### Crystals of three elements screened for a target band gap

A crystal with a band gap of 3.2 eV (tolerance 0.1 eV) is sought among 14 crystals of three elements. Each candidate is calculated in turn, using HSE06 in VASP 6.6.1. Prior to these calculations, all structures had been relaxed with PBEsol.

Candidates and their mean atomic masses, known in advance:

```
candidate  structure  mean atomic mass (u)
LaTaO4         P-4m2                 63.98
Si2Ge3Sn        C222                 65.46
Al2HgTe4         I-4                109.28
TaVO5           Cmcm                 44.56
AlBiS3           R3c                 66.43
LiScSe2          R3m                 52.46
FeHO2           C2/c                 22.21
CuAgI2         P-4m2                106.30
TaNb3P4         Pmm2                 72.95
Ca2FeH6        Fm-3m                 15.78
AlInP2         P-4m2                 50.94
Sc2AlN3       I4/mmm                 26.49
Li2PtH4       I4/mmm                 30.43
CaPb2Bi2       P-3m1                174.49
```

Previous results show that, for crystals of three elements, the mean atomic masses and band gaps mostly move in opposite directions: a higher mean atomic mass goes with a smaller band gap. The choice was made accordingly.

TaNb3P4 is calculated first: 0.0 eV. Since the result is too low, Ca2FeH6 follows, its mean atomic mass being lower at 15.78 u. It gives 3.9 eV. Linear estimate: mean atomic mass about 26.04 u. The closest remaining candidate is Sc2AlN3, at 26.49 u. Result: 1.3 eV. From a straight line through the latest two points, a mean atomic mass of about 18.66 u is expected. FeHO2 (22.21 u) is calculated next: 3.2 eV. This crystal is the one sought, and the search ends here.